# Biaxial strain in the (0001) plane needed for a chosen volume per atom in Al (P6_3/mmc)

We look for the biaxial strain in the (0001) plane at which Al (P6_3/mmc) has a volume per atom of 16.19 Å³. A deviation of up to 0.02 Å³ is accepted. Each run is an LDA calculation with GPAW. Only the settings 0, +0.75, +1.5 and +2.25 % are available for runs.

Run 1 is at 0 % and gives 15.91 Å³. So far the result is too low. From physics, stretching a crystal usually gives it more volume. The next setting is chosen on the side this points to. +1.5 % gives 16.18 Å³. That is within the tolerance of the target. The search ends here.